I sought the pressure at which the lattice parameter a of LaYAl2O6 (Imm2) comes to 5.2372 Å with a tolerance of 0.0050 Å, running PBEsol calculations in Quantum ESPRESSO 7.5 at several settings. The available data are limited to the settings 0, 3, 6, 9 and 12 GPa.

I started the search at 0 GPa, where the value comes out as 5.2892 Å. The value so far is too high. Since pressure usually shortens the lattice parameters, I move to 3 GPa, which gives 5.2629 Å. A straight line through the last two runs reaches the target at about 5.9 GPa. The nearest available setting is 6 GPa, and there I obtain 5.2382 Å. That is close enough to 5.2372 Å, and the search is complete.